The question is which of these 11 crystals with the rock-salt structure has a band gap of 4.76 eV, within 0.20 eV. The band gap is calculated with LDA in Quantum ESPRESSO, one candidate at a time. All geometries come from an earlier relaxation with PBEsol. Here is the mean atomic mass for all candidates, which was known beforehand.

| candidate | mean atomic mass (u) |
|---|---|
| KH | 20 |
| ZnO | 41 |
| CsH | 67 |
| InAs | 95 |
| ZrN | 53 |
| NbC | 52 |
| MgO | 20 |
| NaBr | 51 |
| CaS | 36 |
| TaN | 97 |
| TiN | 31 |

Among crystals with the rock-salt structure, a higher mean atomic mass has mostly gone with a smaller band gap in earlier results, so the next candidate is chosen accordingly. For ZnO, the first candidate, the result is 0.91 eV. The last result lies below the target. Going to a lower mean atomic mass, the choice is MgO with 20 u, giving 4.70 eV. That matches the target within the tolerance, so the search stops with this crystal.